For GaIn3N4 (Pm), the lattice parameter c depends on share of In replaced by Al. The aim is a value of 5.8533 Å, within 0.0300 Å. The calculations are done with PBE in VASP. The settings at which a calculation may be performed are restricted to 0, 33.3, 66.7 and 100 %.

A first calculation at 100 % gives 5.4536 Å. The first run used a setting at one end of the range. Its result was too low. Only settings on one side remain. The next run uses 66.7 %. It gives 5.6613 Å. A straight line through the last two runs reaches the target at about 36 %. The nearest available setting is 33.3 %. It gives 5.8330 Å. The value is close enough to the target. No further runs are needed.